The task is to determine the share of Sc replaced by In that brings the lattice parameter c of CuScO2 (R-3m) to 5.9846 Å, allowing a deviation of 0.0090 Å. Each run is a MACE-MPA-0+D3(BJ) calculation in MACE. Consider only 0, 33.3, 66.7 and 100 %, since runs at any other setting are not possible here.

A first calculation at 66.7 % gives 6.1131 Å. The result exceeds the target. With only one run the direction is unknown, so we calculate at 33.3 % as well and obtain 6.0582 Å.

The value moved toward the target but did not reach it, so we continue to 0 %. The result is 5.9812 Å. The tolerance is satisfied, and the search is complete. Interpolated between the runs, the setting for exactly 5.9846 Å is about 1.5 %.